### Finding the biaxial strain in the (100) plane that gives CoNiCu (I4mm) the wanted in-plane stress

Task: find the biaxial strain in the (100) plane at which the in-plane stress of CoNiCu (I4mm) reaches -8.431 GPa, within 0.800 GPa. Each trial is a PBEsol calculation in VASP. Runs can only be set up at the following settings: -2, -1, +1 and +2 %.

Starting at +1 %, the result is 3.856 GPa.

So far the result is too high, and it is known that more stretching needs more tensile stress. The search therefore continues with -1 % and obtains -4.093 GPa.

Next, a linear estimate from the last two runs gives about -2.1 %, so the run is made at -2 %. It gives -8.316 GPa.

Since this is within the tolerance, no further runs are needed. In total the search took three runs.